## Which of the crystals of space group R3m that contain sulfur has the wanted mean nearest-neighbour distance

Here the candidates are 11 crystals of space group R3m that contain sulfur, and the target is a mean nearest-neighbour distance of 2.21 Å within 0.01 Å. We compute it with PBEsol in VASP 6.6.1 for one crystal at a time. The following table gives the known mean atomic mass of each candidate.

| candidate | mean atomic mass (u) |
|---|---|
| Zn3Hg2TeS4 | 85 |
| Zn2BeS3 | 39 |
| Hf4TeS7 | 89 |
| Mg4Hg4Se3S5 | 81 |
| TaCu3Se3S | 80 |
| ZnHg4S5 | 103 |
| YCuSO | 50 |
| Zn5Hg2TeS6 | 75 |
| MgZn2CdS4 | 49 |
| ZnGaAsS | 61 |
| Pt4TeS7 | 94 |

Previous results for crystals of space group R3m that contain sulfur indicate that the mean nearest-neighbour distance is mostly larger when the mean atomic mass is higher. That helps us choose among the candidates.

The first calculation, for Zn3Hg2TeS4, gives 2.41 Å.

The value exceeds the target, so MgZn2CdS4, with a lower mean atomic mass of 49 u, comes next and gives 2.36 Å.

That is too high, so the next candidate has a lower mean atomic mass: Zn2BeS3, with 39 u. It gives 2.20 Å.

This crystal matches the target of 2.21 Å, and the search ends after three runs.